For CdSe (wurtzite), the density should reach 5.490 g/cm³, within 0.006 g/cm³. The task is to find the strain along [0001] under uniaxial stress at which this happens. Each run is a PBE+D3 calculation in VASP. The calculations can only be done at -3, -1.5, 0, +1.5 and +3 %.

At 0 %, the first run gives 5.550 g/cm³. So far the result is too high. Since stretching a crystal usually lowers its density, the next setting should be +3 %. The run with +3 % gives 5.493 g/cm³. This value is close enough to 5.490 g/cm³. No further runs are needed.